Screening silicon interstitials in crystals that contain germanium for a target defect formation energy

The question here is which of 11 silicon interstitials in crystals that contain germanium has a defect formation energy of 3.67 eV, within 0.06 eV. The defect formation energy is calculated for one candidate at a time with r2SCAN in the unnamed plane-wave code. For each candidate, the maximum shift of a host atom is known from previous calculations. The values are as follows.

```json
[
  {"candidate": "Si7Ge4Sn", "crystal structure": "Cm", "defect": "Si interstitial, cell of 25 atoms", "max. shift of a host atom (Å)": 1.61},
  {"candidate": "Si9GeC4", "crystal structure": "Cm", "defect": "Si interstitial, cell of 43 atoms", "max. shift of a host atom (Å)": 1.22},
  {"candidate": "Si5GeSn2", "crystal structure": "Cm", "defect": "Si interstitial, cell of 33 atoms", "max. shift of a host atom (Å)": 1.86},
  {"candidate": "Si3Ge4Sn", "crystal structure": "P-4m2", "defect": "Si interstitial, cell of 33 atoms", "max. shift of a host atom (Å)": 0.17},
  {"candidate": "Si4Ge5Sn", "crystal structure": "I-4m2", "defect": "Si interstitial, cell of 31 atoms", "max. shift of a host atom (Å)": 0.15},
  {"candidate": "SnGeSiC", "crystal structure": "Pm", "defect": "Si interstitial, cell of 25 atoms", "max. shift of a host atom (Å)": 0.50},
  {"candidate": "Pt2SiGe", "crystal structure": "Pm", "defect": "Si interstitial, cell of 33 atoms", "max. shift of a host atom (Å)": 1.57},
  {"candidate": "Si4GeC3", "crystal structure": "P-43m", "defect": "Si interstitial, cell of 65 atoms", "max. shift of a host atom (Å)": 1.87},
  {"candidate": "SiGe2Sn", "crystal structure": "Pm", "defect": "Si interstitial, cell of 25 atoms", "max. shift of a host atom (Å)": 2.12},
  {"candidate": "SiGeO4", "crystal structure": "C222_1", "defect": "Si interstitial, cell of 25 atoms", "max. shift of a host atom (Å)": 0.83},
  {"candidate": "GeSiC2", "crystal structure": "P3m1", "defect": "Si interstitial, cell of 37 atoms", "max. shift of a host atom (Å)": 0.19}
]
```

Since, among silicon interstitials in crystals that contain germanium, the defect formation energy has mostly been lower where the maximum shift of a host atom is larger, the workflow takes this into account when choosing the next candidate. Starting the search, the Si interstitial in Si5GeSn2 is calculated first and gives 2.97 eV. The result falls short of the target, so the search moves to the Si interstitial in Pt2SiGe, whose maximum shift of a host atom of 1.57 Å is smaller. It gives 3.69 eV. This crystal is therefore the one the search was looking for, and the search ends after two runs.